To find which of 12 crystals of space group R-3m has a minimum direct gap of 2.71 eV within 0.10 eV, I calculated the candidates one by one using SIESTA at the PW91 level. For each candidate, the mean nearest-neighbour distance was already available from earlier calculations. These values are as follows.

```
candidate  mean nearest-neighbour distance (Å)
Pb4SeS3                                  3.028
MgZnO2                                   2.139
NaBiTe2                                  3.208
NaTlO2                                   2.392
Mg6ZnO7                                  2.136
YInN2                                    2.407
CuRhO2                                   1.909
TlBiSe2                                  3.080
AlCuO2                                   1.894
ZrRuN2                                   2.205
LiGaO2                                   2.071
LiRhO2                                   2.112
```

Earlier results for crystals of space group R-3m show that those with a larger mean nearest-neighbour distance mostly have a smaller minimum direct gap, and I used this to guide the choice.

1. I began with ZrRuN2, which gave 0.67 eV.
2. As the result was below the target, the next candidate needed a smaller mean nearest-neighbour distance. AlCuO2, with 1.894 Å, gave 2.73 eV.

With this result inside the tolerance, this crystal is the one sought, found after two runs.